## Locating a crystal with a given maximum atomic spin moment among crystals that contain gadolinium

Here, 9 crystals that contain gadolinium are candidates. One of them should have a maximum atomic spin moment of 6.84 μB, within 0.01 μB. The candidates are calculated one by one with PBE+U, using VASP 6.6.1.

Values of volume per atom from earlier calculations are available for all candidates. They are shown here.

```
candidate	structure	volume per atom (Å³)
Gd2Ge2O7	Fd-3m	11.80
Gd6Zn4Pd13	Im-3m	19.20
Gd6CoPt7	R-3	21.22
LaGd2Al4Au4	Immm	22.15
CsGdZnTe3	P2_1/m	38.30
Gd3In4Si	I4/mcm	25.61
GdNi5Ge	P6_3/mmc	13.59
Gd2Ga8Rh	P4/mmm	19.26
Gd4IrSn	F-43m	27.82
```

Earlier results for crystals that contain gadolinium show that those with a larger volume per atom mostly have a larger maximum atomic spin moment. This is used to guide the choice. The first candidate is CsGdZnTe3. Its maximum atomic spin moment comes out as 6.88 μB. The value is too high. The next candidate, Gd4IrSn, has a smaller volume per atom (27.82 Å³). For it, 7.09 μB is obtained. Against the rule of thumb, Gd4IrSn led away from the target. Clearly, the volume per atom does not decide everything. Further candidates are tried. Since the value is above the target, I choose Gd2Ge2O7, whose volume per atom is smaller at 11.80 Å³. Its result is 6.84 μB. With this crystal, the search is complete after three runs.